The strain along [001] under uniaxial stress at which the uniaxial stress of Co3Ni2Si10 (C2/m) equals -1.72 GPa within 0.30 GPa is sought. Calculations are carried out with PET-OMat-S in UPET 0.3.1. The available settings are limited to -2, -1, +1 and +2 %, and no runs are possible at other values.

The search is started at +1 %, where 1.57 GPa is found.
The value obtained so far is too high. Since more stretching needs more tensile stress, the next run is made with -1 %, which gives -1.77 GPa.
This is within the tolerance around the target of -1.72 GPa, and the search is ended after two runs.
If the results are interpolated, a value of exactly -1.72 GPa corresponds to a setting of about -0.97 %.